Among 12 crystals of three elements, we look for one with a maximum zone-centre phonon frequency without LO shift of 907.68 cm⁻¹, within 20.00 cm⁻¹. The maximum zone-centre phonon frequency without LO shift is calculated with MACE-MPA-0 using MACE, for one candidate after another. The table below lists the mean nearest-neighbour distance of each candidate, taken from earlier calculations.

| candidate | structure | mean nearest-neighbour distance (Å) |
|---|---|---|
| WSeO6 | P4mm | 1.7395 |
| Fe3NiB2 | Fmm2 | 2.1456 |
| La2ReO5 | P4/n | 2.1151 |
| Al2GeO4 | spinel | 2.0048 |
| NbGe3O8 | P-4m2 | 1.8872 |
| GaInN2 | R3m | 2.0132 |
| Ta3NbS10 | Pmm2 | 2.3686 |
| MnFe3B4 | Pm | 1.9481 |
| HfNbO4 | P-42_1m | 2.0545 |
| FeCoNi | Imm2 | 2.5041 |
| Fe3CoNi8 | Pmmm | 2.4976 |
| K2MgO2 | Immm | 2.2908 |

Earlier results for crystals of three elements show that those with a larger mean nearest-neighbour distance mostly have a lower maximum zone-centre phonon frequency without LO shift, and this guides the choice of candidates.

The search starts with Fe3NiB2, which gives 495.72 cm⁻¹.

That is too low, so the next candidate should have a smaller mean nearest-neighbour distance: WSeO6, at 1.7395 Å. It gives 905.28 cm⁻¹.

This matches the target within the tolerance, so this crystal is the one we were looking for.